## Selecting from crystals that contain tin by volume per atom

We seek, among 9 crystals that contain tin, a crystal whose volume per atom is 27.3 Å³ to within 0.6 Å³. Each candidate is calculated in turn using MACE-MPA-0 in MACE.

Each candidate's mean atomic mass, known in advance, is given below.

| candidate | structure | mean atomic mass (u) |
|---|---|---|
| SrSn2PbO6 | P4/mmm | 63 |
| Mg2TiSnO6 | Pmm2 | 31 |
| Nb2SnO6 | R3 | 45 |
| Si4GeSnC2 | I-4 | 41 |
| Sn2Pb3Se4S | R3m | 121 |
| LuMn6Sn6 | P6/mmm | 94 |
| Ge2Sn | C2/m | 88 |
| Pt4GeSn | P-6m2 | 162 |
| CdSnPb2Se4 | R3m | 120 |

In earlier results for crystals that contain tin, crystals with a higher mean atomic mass mostly have a larger volume per atom. This rule, which applies to crystals that contain tin, directs the search.

A first calculation, for Sn2Pb3Se4S, yields a volume per atom of 28.6 Å³.

The result exceeds the target. We therefore choose CdSnPb2Se4, whose mean atomic mass is lower (120 u), and obtain 27.8 Å³.

Since this agrees with the target 27.3 Å³, the crystal sought has been found.